Which of 14 crystals that contain germanium has a Debye temperature of 330 K, within 6 K? We calculate Debye temperature for one candidate at a time, at the GFN1-xTB level with tblite 0.8.0. For every candidate, mean atomic mass is known in advance:

| candidate | structure | mean atomic mass (u) |
|---|---|---|
| Si3Ge6Sn5 | R3m | 80 |
| Si2GeSn5 | Cm | 90 |
| Si3Ge3SnC | Cm | 54 |
| GeSn | Pmma | 96 |
| SiGe4Sn5 | Cm | 91 |
| Si3Ge7 | Cm | 59 |
| Si5Ge6Sn | Pm | 58 |
| Si3Ge2SnC2 | Cm | 47 |
| Ge3Sn2 | Cm | 91 |
| Ge7Sn5 | R3 | 92 |
| ZrSi3Ge3C | P3m1 | 51 |
| Si7GeSn4 | Cm | 62 |
| Si5GeSn2 | P3m1 | 56 |
| Si5Ge5PbC | Cm | 60 |

The choice of candidates relies on a trend from earlier results for crystals that contain germanium: a higher mean atomic mass mostly goes with a lower Debye temperature. For Si5GeSn2, the first candidate, the calculated Debye temperature is 310 K. Next is ZrSi3Ge3C, whose mean atomic mass of 51 u is lower. Its result is 326 K. The result matches the target of 330 K, so this crystal is the one sought.